At which biaxial strain in the (001) plane does BaTi2PbO6 (P4/mmm) reach a band gap of 1.847 eV, within 0.007 eV? PBEsol calculations in Quantum ESPRESSO answer this. Runs can be made at -2.25, -1.5, -0.75 and 0 % only.

Start at -1.5 %, which gives 1.799 eV. Too low, and one run shows no direction, so a second run follows at -2.25 %: 1.744 eV. The last two runs, joined by a straight line, point to about -0.85 %. At -0.75 %, the closest available, the result is 1.851 eV. This matches 1.847 eV within the tolerance. The search ends after three runs.

Here are the runs in the order they were carried out.

| strain (%) | band gap (eV) |
|---|---|
| -1.5 | 1.799 |
| -2.25 | 1.744 |
| -0.75 | 1.851 |